Here the question is at which biaxial strain in the (0001) plane the minimum direct gap of CaMg2Sb2 (P-3m1) comes to 0.791 eV (within 0.030 eV). Calculations with PBEsol in VASP provide the answer. Runs are available at 0, +1, +2 and +3 % and at no other settings.

Beginning at 0 %, we find 1.361 eV. Because the first run was already at a limit of the range and came out too high, the remaining choices all fall on one side. +1 % was next in line and produced 1.156 eV. A straight line through the last two runs reaches the target at about +2.8 %. The nearest available setting is +3 %, which gives 0.784 eV. The result falls within the tolerance, so this setting is the one we keep.

For reference, every run discussed so far is collected below in the order it was made.

| strain (%) | minimum direct gap (eV) |
|---|---|
| 0 | 1.361 |
| 1 | 1.156 |
| 3 | 0.784 |